For LaAuGe (P6_3mc), the strain normal to the plane should reach 1.103 %, within 0.200 %. The biaxial strain in the (0001) plane needed is found with r2SCAN in the unnamed code. Calculations are available only at -1.5, -0.75, +0.75 and +1.5 %.

The first run, at +1.5 %, gives -1.758 %. So far the result is too low, and a crystal that is stretched in a plane usually gets thinner across it. The search therefore continues with +0.75 %, giving -0.906 %. Through the last two results, a straight line meets the target at about -1.02 %, so the next run is at -0.75 %. It gives 1.107 %. At -0.75 %, with 1.107 %, the target of 1.103 % is met after three runs.

The complete set of runs, in chronological order, is given in the table.

\begin{tabular}{lr}
\hline
strain (\%) & normal strain (\%) \\
\hline
1.5 & -1.758 \\
0.75 & -0.906 \\
-0.75 & 1.107 \\
\hline
\end{tabular}